**Progress report: searching crystals of space group Cm for a chosen volume per atom**

Among 9 crystals of space group Cm, we want one with a volume per atom of 26.3 Å³, accepting a deviation of up to 0.4 Å³. The candidates are run one by one with MACE-MPA-0+D3(BJ) in MACE 0.3.16. The following table lists the mean atomic mass of each candidate, known before the search.

| candidate | mean atomic mass (u) |
|---|---|
| Hg7Te5S2 | 150.4 |
| Hf4Se3S5 | 92.6 |
| ZnBeHgTe3 | 109.6 |
| Mg4TeSe3 | 57.7 |
| Zn4SeS3 | 54.6 |
| HfSiC2 | 57.6 |
| BiSb3Te3Se3 | 119.4 |
| W3SeS5 | 87.9 |
| AlGa3In2Sb3As3 | 88.0 |

Within crystals of space group Cm, earlier results link a higher mean atomic mass to a larger volume per atom in most cases. This relation shapes the choice of candidates. The search begins with BiSb3Te3Se3, with a volume per atom of 29.4 Å³. The result is above the target, which points to a crystal with a lower mean atomic mass. Next is ZnBeHgTe3 (109.6 u), giving 28.1 Å³. The last two results define a straight line that reaches the target at a mean atomic mass of about 96.0 u. Among those left, Hf4Se3S5 is closest (92.6 u), and its result is 22.4 Å³. After three runs, we stop here without a suitable crystal. To meet the target of 26.3 Å³, the mean atomic mass should lie between 92.6 u and 109.6 u, as both our results and the search rule indicate. No remaining candidate has mean atomic mass in that interval. The closest we came was ZnBeHgTe3, with 28.1 Å³.